The aim is to find the biaxial strain in the (001) plane at which the density of NaCuO (I4/mmm) reaches 3.75 g/cm³, within 0.01 g/cm³. This is determined by a series of PBE calculations in VASP 6.6.1. Within this study, a crystal can be evaluated at -3.6, -2.4, -1.2 and 0 % only.

At 0 %, the initial calculation yields 3.62 g/cm³. So far the value is too low. It is known that stretching a crystal usually lowers its density. The search therefore moves to −1.2 %, and the result is 3.68 g/cm³. According to a linear estimate based on the last two runs, the target should be met at about −2.6 %. At −2.4 %, the nearest setting that can be used, the result is 3.75 g/cm³. This agrees with the target of 3.75 g/cm³ within the tolerance, and the search ends after three runs.